Which of 12 films with (11-20) faces has a surface energy of 1.548 J/m², within 0.060 J/m²? The surface energy was calculated for one candidate at a time with LDA in VASP 6.6.1. The table below gives, for each candidate, the mean nearest-neighbour distance obtained in earlier calculations.

```
candidate       crystal structure   film  mean nearest-neighbour distance (Å)
Mg3ZnO4(11-20)               P3m1  8.0 Å                                 1.91
BiSb(11-20)                   R3m  8.8 Å                                 2.96
ScInO3(11-20)                 R3c  8.0 Å                                 2.03
Hg2AsI(11-20)                 R3m  4.5 Å                                 2.58
TaWN2(11-20)                 P3m1  6.0 Å                                 1.96
ZnCu3(11-20)                 R-3m  6.4 Å                                 2.43
Ga3SbP2(11-20)               P3m1  6.0 Å                                 2.37
LiNbO3(11-20)                 R3c  7.6 Å                                 1.87
MnTe(11-20)             NiAs type  4.0 Å                                 2.55
MgSnO3(11-20)                 R-3  5.2 Å                                 1.99
Ti2CN(11-20)                 R-3m  4.5 Å                                 2.05
Al2AsP(11-20)                P3m1  9.8 Å                                 2.35
```

Within films with (11-20) faces, the mean nearest-neighbour distance and the surface energy have mostly moved in opposite directions in earlier results, those with a larger mean nearest-neighbour distance having a lower surface energy. The next candidate is chosen accordingly.

For TaWN2(11-20), the first candidate, the calculated surface energy is 1.663 J/m².

The next candidate is MgSnO3(11-20), selected for its larger mean nearest-neighbour distance of 1.99 Å, since the previous value was too high. Its result is 1.630 J/m².

The value lies above the target. ScInO3(11-20), whose mean nearest-neighbour distance is larger at 2.03 Å, is therefore calculated next and gives 1.557 J/m².

This crystal meets the target within the tolerance and is the one sought.